Adjustment of biaxial strain in the (0001) plane to reach the required mean nearest-neighbour distance of Zr2Hf2Se5S3 (P3m1)

Objective: find the biaxial strain in the (0001) plane at which the mean nearest-neighbour distance of Zr2Hf2Se5S3 (P3m1) reaches 2.629 Å, within 0.002 Å. Method: PBE+D3(BJ) calculations in GPAW. Only the settings 0, +1, +2 and +3 % can be run.

A first calculation at 0 % returns 2.611 Å. Stretching a crystal usually moves its atoms apart. With the value too low, this points to +2 % as the next setting. Result: 2.626 Å.

Continuing in the same direction, the run at +3 % gives 2.634 Å. The results for the adjacent settings +2 % and +3 % enclose 2.629 Å, yet each lies outside the tolerance. The closest result belongs to +2 % and amounts to 2.626 Å. Joining the two results by a straight line gives an estimate of about +2.4 % for the target.